For TaNO (P2_1/c), the band gap should reach 1.83 eV, give or take 0.01 eV. The setting varied is the strain along [001] under uniaxial stress, and each run uses PBE in the unnamed code. Runs are available only at the following settings: -3.6, -2.4, -1.2 and 0 %.

The first run, at 0 %, gives 1.96 eV. A first run at the edge of the range gave too high a value. There is nothing further out to try, so the search moves inward to −2.4 %, which yields 1.89 eV.

A straight line through the last two runs reaches the target at about −4.5 %. The nearest available setting is −3.6 %, which gives 1.83 eV. That is within the tolerance, so the search ends here.